Our question is this: which thickness of a hydrogen-capped film with (110) faces brings the band gap of SiGe (zinc blende) to 1.683 eV, to within 0.050 eV? To find out, we run calculations with PW91 in GPAW. A different method, PBE, was used earlier to relax the crystal structures. Only the settings 4, 6, 7.9 and 9.9 Å can be used for the runs, so we have to pick from this list.

The calculation at 4 Å comes first and gives 2.265 eV. Here is what we know so far: the first run used the end of the range, and its value is too high. The remaining settings all lie on one side of it. Trying 7.9 Å next, we get 1.368 eV. The target lies between the results at 4 Å and 7.9 Å, so the next run is at 6 Å, which lies between them. It gives 1.650 eV. Good, that lies within the tolerance of the target value. The search ends here.